### Screening crystals with the wurtzite structure for a given band gap

The question here is which of 8 crystals with the wurtzite structure has a band gap of 5.22 eV, within 0.10 eV. The band gap was calculated with HSE06 in the unnamed code, for one candidate at a time.

From earlier calculations, the volume per atom of each candidate is known. We list these values here.

```
candidate  volume per atom (Å³)
GaN                       11.37
MgTe                      33.82
AlN                       10.37
MgSe                      26.30
MgS                       22.67
CuI                       28.52
MgO                       11.79
InAs                      28.53
```

The choice is guided by earlier results for crystals with the wurtzite structure: those with a larger volume per atom mostly have a smaller band gap.

1. A first calculation for MgSe gives 3.62 eV.
2. This is below the target, so we turned to MgO, whose volume per atom of 11.79 Å³ is smaller. Its result is 5.16 eV.

This crystal is the one we were looking for, and the search ends here.